Which of 10 crystals that contain magnesium has a band gap of 2.4 eV, within 0.1 eV? I calculate the band gap candidate by candidate with LDA in SIESTA. Before these calculations, I had relaxed the crystal structures with PBEsol. Known beforehand is the mean atomic mass of each candidate, as listed here:

```
candidate    structure  mean atomic mass (u)
MgZnO2            Pmmn                 30.42
MgCoGeO4          Imma                 31.41
MgZn3Te2Se2       P3m1                 79.20
Mg2CdO3          P-3m1                 34.84
MgZrInRu         F-43m                 82.85
MgZn2CdO4         P3m1                 41.43
BaMg2As2         P-3m1                 67.16
MgAl2O4           Cmcm                 20.32
Mg3Zn2O5          C2/m                 28.37
MgTe          wurtzite                 75.95
```

In earlier results for crystals that contain magnesium, the ones with a higher mean atomic mass have mostly shown a smaller band gap. This guides which candidate I try next.

1. I begin with MgZrInRu and obtain a band gap of 0.0 eV.
2. With the result below the target, I go to a lower mean atomic mass and calculate Mg2CdO3 (34.84 u). It gives 2.0 eV.
3. A straight line through the last two results puts the target at a mean atomic mass of about 25.24 u. Among the remaining candidates, Mg3Zn2O5 comes nearest (28.37 u). It gives 2.6 eV.
4. I estimate with a straight line through the last two results that the target lies at a mean atomic mass of about 30.53 u. The nearest remaining candidate, MgZnO2 (30.42 u), gives 2.5 eV.

With this crystal the target is met, and I end the search after four runs.